Using PBE in GPAW, we calculate the maximum atomic spin moment of 10 crystals of space group P-3m1 one at a time until one comes to 2.6 μB, within 0.1 μB. We take the structures as relaxed with PBEsol, a separate method from the one behind the tabulated values. The density of states near the Fermi level of each candidate is known from earlier calculations and is listed below.

```
candidate  DOS within 0.2 eV of the Fermi level (states/eV per atom)
MnFeTe2                                                        0.592
CaMn2S3                                                        0.351
SrMn2As2                                                       0.360
Co2Cu                                                          0.718
CaMn2Te3                                                       0.324
CaMn2Se3                                                       0.225
CoCuPd                                                         0.918
LuScMn2O6                                                      0.130
CrNiTe2                                                        0.634
K2IrF6                                                         0.757
```

In earlier results for crystals of space group P-3m1, candidates with a higher density of states near the Fermi level have mostly had a smaller maximum atomic spin moment, which points the search in a useful direction.

For the first candidate, K2IrF6, the calculation gives 0.7 μB.

To bring the value up, we pick SrMn2As2, whose density of states near the Fermi level of 0.360 states/eV per atom is lower. This yields 3.4 μB.

The result lies above the target. We therefore move to MnFeTe2, with a higher density of states near the Fermi level of 0.592 states/eV per atom, and obtain 3.3 μB.

The value exceeds the target, so we turn to a crystal with a higher density of states near the Fermi level. For Co2Cu, at 0.718 states/eV per atom, the result is 1.6 μB.

A straight line through the last two results puts the target at a density of states near the Fermi level of about 0.644 states/eV per atom. Of the candidates left, CrNiTe2 comes nearest (0.634 states/eV per atom), and it gives 2.7 μB.

This result is within the tolerance of the target value, so the search stops, having needed five runs.